We want the volume per atom of HfSiSnO6 (P2) to come to 19.83 Å³, give or take 0.04 Å³, and we look for the biaxial strain in the (001) plane that does this. Each run is a MACE-MPA-0 calculation in MACE. The available settings are -2, -1, 0, +1 and +2 %, and no others can be used for a run.

The starting run at 0 % comes out at 20.22 Å³. The value so far is too high. Since stretching a crystal usually gives it more volume, the next run uses -2 %, which gives 19.85 Å³. This is close enough to 19.83 Å³, so the search is complete after two runs.